The task was to find the biaxial strain in the (001) plane at which the density of HfO2 (P4_2/nmc) reached 10.76 g/cm³, within 0.02 g/cm³. This was answered with calculations using SCAN in VASP 6.6.1. Only the settings -1.5, -1, -0.5 and 0 % were accessible to the calculations.

A first run was made at 0 %. It gave 10.73 g/cm³. The next setting followed from physics: stretching a crystal usually lowers its density. As the value was too low, we ran −0.5 %, which gave 10.82 g/cm³. No setting met the requirement. The neighbouring settings −0.5 % and 0 % gave results on either side of 10.76 g/cm³, and both were outside the tolerance. 0 % came closest, at 10.73 g/cm³, and linear interpolation placed the target at roughly −0.17 %.